Using VASP with r2SCAN, runs for MgF2 (rutile) at different values of pressure are made until the lattice parameter c comes within 0.0030 Å of 2.9938 Å. Of all possible settings, only 0, 2.5, 5, 7.5 and 10 GPa can be used in a run.

The search starts at 0 GPa, which gives 3.0354 Å.

Result too high at this point. It is known that pressure usually shortens the lattice parameters. Following that, 2.5 GPa was tried and gave 3.0170 Å.

A straight line through the last two runs reaches the target near 5.7 GPa. The nearest available setting is 5 GPa, which gives 2.9999 Å.

That step went the right way but not far enough, so the next run goes further, to 7.5 GPa. It gives 2.9839 Å.

No setting meets the tolerance. 5 GPa and 7.5 GPa are neighbours and bracket 2.9938 Å, yet both miss. The nearer one is 5 GPa, with 2.9999 Å. Linear interpolation puts the target at roughly 6.0 GPa.